In2CoAu (Cmmm): reaching a set formation energy by adjusting share of Co replaced by Cu

The aim of this search is the share of Co replaced by Cu that brings the formation energy of In2CoAu (Cmmm) to 0.049 eV/atom within 0.004 eV/atom. All runs use PBEsol in SIESTA. My runs are restricted to 0, 33.3, 66.7 and 100 %.

At 100 % I get -0.024 eV/atom. First run: extreme setting, value too low. Remaining settings lie on one side. Run at 33.3 % gives 0.015 eV/atom.

The last step went the right way but not far enough, so I moved on to 0 %, which gives 0.047 eV/atom. This is within the tolerance, so I stopped the search after three runs.

The runs described in this report are summarised below in the order they were made.

| share replaced (%) | formation energy (eV/atom) |
|---|---|
| 100 | -0.024 |
| 33.3 | 0.015 |
| 0 | 0.047 |